Question: at which pressure does the mean nearest-neighbour distance of TaAlO4 (Cmmm) come to 1.9226 Å, within 0.0020 Å? I answer it with PBEsol calculations in SIESTA 5.4.2. I have no settings other than 0, 3, 6 and 9 GPa to work with.

I start at 9 GPa. It gives 1.9116 Å. The value so far is too low. Since pressure usually brings the atoms closer together, I moved to 3 GPa, which gave 1.9331 Å.

From a straight line through the last two runs: about 5.9 GPa. Next run at 6 GPa, the closest I can use. Result: 1.9220 Å. This is close enough to 1.9226 Å. The search ends after three runs.